At what biaxial strain in the (0001) plane is the volume per atom of GaInSbN (P3m1) equal to 23.07 Å³, within 0.05 Å³? We answer with PBE runs in CP2K 2026.2. The search is restricted to 0, +1, +2 and +3 %, since no other settings can be run.

Run 1, at +2 %, gives 23.38 Å³. Because stretching a crystal usually gives it more volume, a result that is too high calls for +1 % next. It gives 23.05 Å³.

Close enough to 23.07 Å³, within the tolerance. Done. An interpolation between the runs gives about +1.06 % for exactly 23.07 Å³.